For 10 crystals that contain antimony, the question is which one has an effective hole mass of 0.10 mₑ, give or take 0.01 mₑ. The effective hole mass of each candidate is calculated in turn with HSE06 in the unnamed code. For the crystal structures, a prior relaxation with r2SCAN was used.

From earlier calculations, the candidates have the following values of the minimum direct gap.

| candidate | structure | minimum direct gap (eV) |
|---|---|---|
| GaIn4Sb2P3 | Imm2 | 0.4 |
| AlGa2InSb4 | P3m1 | 0.6 |
| Cd2Ge2Sb3P | C2 | 0.4 |
| Al6SbAs3P2 | P3m1 | 1.2 |
| AlGa2In2Sb5 | I-4m2 | 0.7 |
| AlGaSbP | P3m1 | 0.9 |
| Al5Sb4As | R3m | 1.1 |
| Sr2Ca2BiSbO | I4mm | 1.5 |
| B3SbAsP | P3m1 | 2.2 |
| AlGaSbAs | P3m1 | 0.4 |

Guided by earlier results for crystals that contain antimony, the search assumes that a larger minimum direct gap mostly means a larger effective hole mass.

1. First in line is Sr2Ca2BiSbO, with an effective hole mass of 0.26 mₑ.
2. Since the value is above the target, a candidate with a smaller minimum direct gap is chosen: GaIn4Sb2P3, at 0.4 eV. Its result is 0.10 mₑ.

With this result, the search has found its crystal.